## Locating a prescribed band gap within crystals of two elements

The task is to find a crystal with a band gap of 4.77 eV, within 0.20 eV, among 15 crystals of two elements. Each candidate is calculated separately with HSE06 in VASP 6.6.1. The structures used here come from an earlier relaxation with PBE.

The candidates and their known mean atomic masses appear in the table.

| candidate | structure | mean atomic mass (u) |
|---|---|---|
| WS3 | ReO3 type | 70.0 |
| Na2Te | P6_3/mmc | 57.9 |
| K2Se3 | Cmc2_1 | 63.0 |
| CdF2 | rutile | 50.1 |
| AlAs | R-3m | 51.0 |
| HoS | rock salt | 98.5 |
| MoSi2 | P6_422 | 50.7 |
| AlAs | rock salt | 51.0 |
| GaP | wurtzite | 50.3 |
| TiO2 | P3_221 | 26.6 |
| HgSe | wurtzite | 139.8 |
| TaN | rock salt | 97.5 |
| AgCl | wurtzite | 71.7 |
| InAs | Pa-3 | 94.9 |
| BeTe | zinc blende | 68.3 |

Among crystals of two elements, a higher mean atomic mass has in earlier results mostly gone together with a smaller band gap. The search draws on this tendency. For HoS, the first candidate, the calculation yields 0.00 eV. The next candidate, TiO2, has a lower mean atomic mass of 26.6 u, since the last result was too low. It gives 4.88 eV. With this result the target is met within the tolerance. This crystal is the answer, and the search took two runs.